Adjusting biaxial strain in the (001) plane to reach a given Fermi velocity in ZnNi (P4/mmm)

Task: find the biaxial strain in the (001) plane at which the Fermi velocity of ZnNi (P4/mmm) reaches 7.56 ×10⁵ m/s, within 0.02 ×10⁵ m/s. Calculations with rSCAN in Quantum ESPRESSO answer this. Structural relaxation was done separately, with PBE, before these runs. Runs are possible only at -2.4, -1.6, -0.8 and 0 %.

Run 1 is at 0 %: 7.91 ×10⁵ m/s. The first run already used a setting at the end of the range, and its value came out too high. That leaves only the settings on one side of it, so the next run uses -1.6 %. It gives 7.75 ×10⁵ m/s. The step moved toward the target but fell short, so -2.4 % is next: 7.55 ×10⁵ m/s. This is close enough to 7.56 ×10⁵ m/s. The search is complete.